The task is to determine the biaxial strain in the (001) plane that brings the minimum direct gap of BaSn2PbO6 (Amm2) to 2.579 eV ± 0.030 eV, by calculations with HSE06@PBE in GPAW. The crystal structures were relaxed beforehand with PBE. The accessible settings are limited to -1.6, -0.8, 0, +0.8 and +1.6 %.

The first run, at 0 %, gives 2.933 eV. This is too high, and one run does not show which direction to take. A second run at +0.8 % gives 2.775 eV.

A straight line through the last two runs reaches the target at about +1.79 %. The nearest available setting is +1.6 %, which gives 2.581 eV. With the target at 2.579 eV, the result falls within the tolerance. The search therefore stops.